Goal: find, among 16 crystals that contain fluorine, one with a maximum zone-centre phonon frequency without LO shift of 150 cm⁻¹ (±30 cm⁻¹). Each candidate is calculated in turn with SevenNet-0 in SevenNet. Earlier calculations give the mean nearest-neighbour distance of each candidate:

| candidate | mean nearest-neighbour distance (Å) |
|---|---|
| MgCoF4 (Cmmm) | 2.0278 |
| La2Y2N3F3 (Pm) | 2.3316 |
| CsRb3Br2F2 (I4/mmm) | 3.2597 |
| Sr3ZnHF7 (Amm2) | 2.3100 |
| NaH6SO6F (R3) | 1.1730 |
| RbNaBeF4 (P6_3) | 1.8530 |
| Cd2AsF (P-6m2) | 2.6136 |
| CaZrO2F2 (R3m) | 2.1894 |
| InCuF4 (Cmmm) | 2.1426 |
| MgZnNF (P-6m2) | 2.0344 |
| Cs2ClF (R-3m) | 3.2207 |
| LiCdF3 (cubic perovskite) | 2.3899 |
| RbNaMgF4 (P4/mmm) | 2.2110 |
| LiMg5O3F5 (R3m) | 2.0045 |
| Ca2PbF6 (P-3m1) | 2.3903 |
| CsCdF3 (cubic perovskite) | 2.4732 |

For crystals that contain fluorine, previous calculations show mean nearest-neighbour distance and maximum zone-centre phonon frequency without LO shift mostly moving in opposite directions: a larger mean nearest-neighbour distance, a lower maximum zone-centre phonon frequency without LO shift. The choice follows from that.

Starting with LiCdF3: 437 cm⁻¹.

Above the target. A larger mean nearest-neighbour distance is tried with CsCdF3 (2.4732 Å), which gives 325 cm⁻¹.

Too high. A larger mean nearest-neighbour distance should help, so Cs2ClF (3.2207 Å) comes next and yields 158 cm⁻¹.

This crystal fits, so the search stops.